We have 11 films with (11-20) faces that contain sulfur. We want one whose electron affinity is 4.66 eV, give or take 0.04 eV. Candidates are calculated one by one with PBEsol in VASP. The table shows the band gap for every candidate, taken from earlier calculations.

| candidate | crystal structure | film | band gap (eV) |
|---|---|---|---|
| GaCuTeS(11-20) | R3m | 6.0 Å | 0.278 |
| MgZn3S4(11-20) | P3m1 | 9.6 Å | 2.722 |
| CdPbSeS(11-20) | R3m | 6.1 Å | 2.000 |
| Zn2Cd3Se2S3(11-20) | R3m | 8.1 Å | 1.728 |
| Cd5Te4S(11-20) | R3m | 4.5 Å | 2.000 |
| CdHgSeS(11-20) | P3m1 | 4.2 Å | 1.812 |
| Zn4CdSeS4(11-20) | R3m | 3.9 Å | 2.521 |
| Mg3Hg2SeS4(11-20) | R3m | 8.2 Å | 1.567 |
| Mg3ZnS4(11-20) | P-6m2 | 8.4 Å | 2.208 |
| MgPbSeS(11-20) | P-6m2 | 5.9 Å | 0.484 |
| SnPbSeS(11-20) | P3m1 | 4.1 Å | 1.359 |

Earlier results for films with (11-20) faces that contain sulfur show a pattern. Those with a larger band gap mostly have a smaller electron affinity. This guides our choice.

Zn4CdSeS4(11-20) comes first. Its electron affinity is 3.48 eV. The result is below the target. We move to MgPbSeS(11-20), with a smaller band gap of 0.484 eV. Its result is 4.43 eV. This is below the target. Next comes GaCuTeS(11-20), whose band gap is smaller: 0.278 eV. It gives 4.67 eV. So this crystal is the one sought. We stop here.